### Searching crystals of space group Pmn2_1 for a wanted degree of spin polarisation near the Fermi level

To find which of 9 crystals of space group Pmn2_1 has a degree of spin polarisation near the Fermi level of 52.1 % within 2.0 %, we run PBEsol calculations in the unnamed plane-wave code, one candidate at a time. Earlier calculations give the volume per atom of each candidate, as listed below.

```
candidate	volume per atom (Å³)
MnFeB2	7.9
MnFeP2	11.0
NbMnGa2	14.5
FeCoB2	7.6
FeRuTeC	14.7
ScVSn2	20.6
MnCoSeC	12.0
MnCoTeC	13.6
FeRuCS	10.7
```

Looking at earlier results for crystals of space group Pmn2_1, a larger volume per atom usually comes with a lower degree of spin polarisation near the Fermi level. The search makes use of this.

The first candidate is FeCoB2, with a degree of spin polarisation near the Fermi level of 68.2 %. Since the result is above the target, the next candidate should have a larger volume per atom. We pick FeRuCS (10.7 Å³), which gives 10.3 %. The last two results, joined by a straight line, suggest a volume per atom of about 8.5 Å³. The closest remaining match is MnFeB2, with 7.9 Å³, giving 51.4 %. So this crystal is the one sought, found in three runs.